Problem: find a crystal among 12 crystals that contain niobium with a formation energy of -3.0438 eV/atom, within 0.1000 eV/atom. Method: calculate the formation energy with PBE in CP2K, candidate by candidate.

We already know the mean atomic mass of each candidate. The values are these:

| candidate | structure | mean atomic mass (u) |
|---|---|---|
| TaNbSiGe | Pmm2 | 94 |
| NbAlPb2O6 | Amm2 | 63 |
| ZrNbCu2 | Pmma | 78 |
| NbNi4 | I4/m | 66 |
| Nb3O8 | Cmmm | 37 |
| Ta3NbC4 | Pm-3m | 85 |
| NbAl2Co | I-4m2 | 51 |
| TaNbCoRu5 | Pmm2 | 105 |
| ScNbO4 | I4_1/a | 34 |
| Hf3Nb2C5 | I4/mmm | 78 |
| TiNb2N3 | P-3m1 | 46 |
| LuNbO4 | P2_1 | 55 |

Earlier results for crystals that contain niobium show that those with a higher mean atomic mass mostly have a higher formation energy. This guides the choice.

We begin with TiNb2N3. Its formation energy comes out as -1.3017 eV/atom.

This is too high, so the next candidate should have a lower mean atomic mass: ScNbO4, with 34 u. It gives -3.0329 eV/atom.

Its value matches the target of -3.0438 eV/atom within the tolerance, and the search stops after two runs.